At which share of W replaced by Mo does the mean nearest-neighbour distance of WO3 (ReO3 type) reach 1.8969 Å, within 0.0004 Å? This section answers the question with PBEsol calculations in CP2K. Calculations are available only at 0, 33.3, 66.7 and 100 %.

The initial run is made at 33.3 % and gives 1.8938 Å. The result lies below the target. To find out which way to move, a second run is made at 0 %, giving 1.8937 Å. This moved away from the target. The search therefore turns to the other side, at 66.7 %, which gives 1.8967 Å. This result, 1.8967 Å at 66.7 %, meets the target of 1.8969 Å, so the search ends after three runs.